The question was which of 11 crystals of space group R-3c would give a density of 6.354 g/cm³, with a tolerance of 0.200 g/cm³. Candidates were calculated one after the other with SevenNet-0 in SevenNet 0.13.0.

Before the search, the mean atomic mass of every candidate was already known. The values are listed here.

```
candidate  mean atomic mass (u)
LuCrO3                     55.0
SrNbO3                     45.7
Rb3CuO2                    58.7
Ni3C                       47.0
LaFeO3                     48.6
Ti2O3                      28.7
InBO3                      34.7
Al2O3                      20.4
GaF3                       31.7
HfPb4O6                   100.3
CuBiO3                     64.1
```

Earlier results for crystals of space group R-3c showed that those with a higher mean atomic mass mostly had a higher density, and this guided the choice of candidates.

First, SrNbO3 was calculated, giving a density of 5.588 g/cm³. That was too low, so a crystal with a higher mean atomic mass came next: LuCrO3, whose mean atomic mass was 55.0 u. It gave 8.282 g/cm³. A straight line through the last two results put the target at a mean atomic mass of about 48.3 u. Of the candidates left, LaFeO3 came nearest, at 48.6 u, and it gave 6.444 g/cm³. This was the crystal we had been looking for, and the search ended there.